The aim is to find, among 17 crystals of space group P3m1, one with a mean nearest-neighbour distance of 2.80 Å, to within 0.04 Å. The mean nearest-neighbour distance is calculated with MACE-MPA-0+D3(BJ) in MACE 0.3.16, one candidate at a time.

Each candidate's mean atomic mass is known in advance:

```
candidate    mean atomic mass (u)
Mg3Zn2CdSe6                 65.83
Sn2Se3S                     84.40
YScInN3                     48.45
Ga2InN3                     49.38
HgCdTe2                    142.05
Al6SbAs5                    54.86
Si2PbC3                     49.90
W2TeSeS2                   106.40
BiSbTe3                    142.71
Ga3In5Se8                   88.44
MgZn2CdO4                   41.43
Si2SnC3                     35.15
MgZn5O6                     37.27
AlIn2As3                    80.23
TiSnS4                      49.14
LaYS3                       64.80
ZrSnS4                      56.36
```

The choice is guided by earlier results for crystals of space group P3m1: where the mean atomic mass is higher, the mean nearest-neighbour distance is mostly larger too.

First comes W2TeSeS2. Its mean nearest-neighbour distance is 2.49 Å. Too low, so the search moves to a higher mean atomic mass and takes HgCdTe2, with 142.05 u. The result is 2.83 Å. The result is close enough to the target, and the search among crystals stops here.